# Finding the strain along [100] under uniaxial stress that gives TaNb3P4 (C2) its wanted volume per atom

At which strain along [100] under uniaxial stress does the volume per atom of TaNb3P4 (C2) reach 15.64 Å³, within 0.01 Å³? Calculations with PBEsol in VASP 6.6.1 answer this. Only the settings 0, +0.75, +1.5 and +2.25 % are available for a run, and the search stays within them.

At 0 %, the first calculation yields 15.51 Å³. So far the value is too low. We know that stretching a crystal usually gives it more volume. This points to +0.75 % as the next setting, and it yields 15.58 Å³. Drawing a straight line through the last two results, we expect the target at about +1.39 %. The closest setting we can use is +1.5 %, which yields 15.64 Å³. The result falls within the tolerance, which completes the search.